Selection of films that contain arsenic by electron affinity

Among 11 films that contain arsenic, one is sought whose electron affinity equals 4.6 eV, to within 0.1 eV. Candidates are calculated one after another with PBE, using CP2K 2026.2. The calculations rest on crystal structures obtained beforehand by relaxation with PBEsol.

Previous calculations have established the band gap of each candidate, and these values are summarized in the table.

| candidate | crystal structure | film | band gap (eV) |
|---|---|---|---|
| GaIn2As3(100) | Imm2 | 6.3 Å | 0.351 |
| In3As2N(100) | Imm2 | 8.1 Å | 0.783 |
| B3BiSbAs(11-20) | P3m1 | 3.7 Å | 0.979 |
| Al5Sb4As(11-20) | R3m | 8.6 Å | 0.754 |
| Al4GaAs5(100) | Imm2 | 8.0 Å | 1.152 |
| Al2SbAs(11-20) | P3m1 | 8.4 Å | 1.332 |
| AlIn2SbAs2(11-20) | P3m1 | 6.5 Å | 0.409 |
| Ca4SbAsO(100) | I4mm | 4.6 Å | 1.161 |
| Al2BAs3(11-20) | P3m1 | 7.6 Å | 0.845 |
| Al2Ga3Sb4As(100) | Imm2 | 4.3 Å | 0.827 |
| SrZnCdAs2(11-20) | P3m1 | 6.5 Å | 0.424 |

In films that contain arsenic, a larger band gap has usually been associated with a smaller electron affinity. This observation, limited to films that contain arsenic, guides the order in which candidates are examined. The search begins with Al2BAs3(11-20), for which the calculation gives 4.4 eV. Since the value falls short of the target, the search turns to a crystal with a smaller band gap, namely In3As2N(100) (0.783 eV). The result is 4.2 eV. Against the expectation from the rule of thumb, In3As2N(100) gives a value further from the target. The band gap is therefore not the sole factor, and the search proceeds. As the result is too low, Al5Sb4As(11-20) is chosen next, its band gap of 0.754 eV being smaller. It produces 4.2 eV. The value lies below the target. The next candidate is therefore AlIn2SbAs2(11-20), with a smaller band gap of 0.409 eV, and its calculation yields 4.6 eV. This crystal is therefore the one sought, and the search concludes.